### A target ionisation energy among films with (100) faces

We searched 12 films with (100) faces for an ionisation energy of 4.473 eV within 0.100 eV, calculating one candidate at a time with PBE in Quantum ESPRESSO 7.5.

Below are the mean nearest-neighbour distances of the candidates, as found in earlier calculations.

| candidate | crystal structure | film | mean nearest-neighbour distance (Å) |
|---|---|---|---|
| Pt3Ge2(100) | Cmcm | 3.5 Å | 2.40 |
| Ga2InAsP2(100) | Imm2 | 8.1 Å | 2.42 |
| KAlF4(100) | – | 7 Å, F at the surface | 1.87 |
| MnCdS2(100) | Pmn2_1 | 6.1 Å | 2.40 |
| Zn5Se3S2(100) | I-4m2 | 4.0 Å | 2.33 |
| SnPb4SeS4(100) | I4mm | 6.4 Å | 2.67 |
| NaBiSeS(100) | Pmn2_1 | 8.4 Å | 2.81 |
| TiSnO4(100) | I-4m2 | 3.9 Å | 1.91 |
| ZrO2(100) | P4_2/nmc | 12.7 Å | 2.06 |
| MgGeN2(100) | Pna2_1 | 5.6 Å | 1.84 |
| Al2Ga3P5(100) | I-4m2 | 3.9 Å | 2.31 |
| TiO2(100) | I4_1/amd | 3.8 Å | 1.85 |

Earlier results show that, for films with (100) faces, the ionisation energy is mostly lower when the mean nearest-neighbour distance is larger. This guides which candidate comes next.

First up is Ga2InAsP2(100): 5.127 eV.

Since the value is too high, we pick SnPb4SeS4(100) with its larger mean nearest-neighbour distance (2.67 Å) and obtain 4.445 eV.

That matches 4.473 eV within tolerance, and this crystal is the one looked for, found after two runs.